To find where the maximum gap near the Fermi level of Bi2Te3 (sheet) comes to 0.99 eV, within 0.01 eV, we vary the share of Bi replaced by Zn and calculate each setting with PBEsol+D3(BJ) in GPAW 26.7.0. Before these calculations, r2SCAN relaxes the crystal structures. We can compute the crystal only at 0, 7.14, 12.5 and 25 %.

The first run, at 25 %, gives 1.11 eV. No setting lies past the first one, and that first run gives a value that is too high. The search therefore turns to the remaining side and tries 12.5 %, which produces 1.03 eV. Fitting a straight line to the last two runs, we expect the target at about 6.2 %. The run at 7.14 %, the nearest setting, returns 0.99 eV. This result lies close enough to the target of 0.99 eV, and the search ends after three runs.